# Finding the biaxial strain in the (001) plane that gives ZrSi2O6 (C222) the wanted minimum direct gap

Using PBE0@PBE in GPAW, we look for the biaxial strain in the (001) plane at which the minimum direct gap of ZrSi2O6 (C222) equals 7.571 eV to within 0.008 eV. Before the calculations, all structures were relaxed with a different method, PBE. Keep in mind that calculations are available only at 0, +1.5, +3 and +4.5 %, so the answer has to be one of these settings.

The first run, at 0 %, gives 7.721 eV.

Result of the first run, at an extreme setting: too high. Settings on one side are therefore excluded, and +1.5 % is run next. It gives 7.708 eV.

Not far enough yet. A run further along, at +3 %, yields 7.658 eV.

The linear estimate through the last two runs is about +5.6 %. At +4.5 %, the nearest setting available, the result is 7.571 eV.

This is within the tolerance, so the search stops here.